Which of 13 crystals that contain selenium has a density of 5.043 g/cm³, within 0.200 g/cm³? We calculate the density for one candidate at a time, with PBEsol+D4 in GPAW. Known mean atomic masses of the candidates:

| candidate | structure | mean atomic mass (u) |
|---|---|---|
| SnSeS | P3m1 | 76.58 |
| Cd2SeS | P3m1 | 83.96 |
| PtSe2 | CdI2 type | 117.67 |
| TaSeS | P3m1 | 97.33 |
| CdSe | wurtzite | 95.69 |
| TaSe2 | CdI2 type | 112.96 |
| Ta2Se | P4/nmm | 146.96 |
| SnSe | rock salt | 98.84 |
| CrSe2 | CdI2 type | 69.98 |
| SnSe2 | CdI2 type | 92.22 |
| ZnSe | zinc blende | 72.18 |
| TiSe | P4/nmm | 63.42 |
| CdSe | zinc blende | 95.69 |

The choice is guided by earlier results for crystals that contain selenium: there, a higher mean atomic mass mostly means a higher density.

ZnSe comes first and gives 5.475 g/cm³. The result is above the target, so the next candidate has a lower mean atomic mass. CrSe2, at 69.98 u, gives 6.274 g/cm³. With CrSe2, the value moved away from the target despite the guide, so mean atomic mass does not account for everything. Further candidates follow. Since the value is too high, we pick TiSe, whose mean atomic mass is lower at 63.42 u. The result is 4.993 g/cm³. With the target, 5.043 g/cm³, met, this is the crystal sought. The search ends after three runs.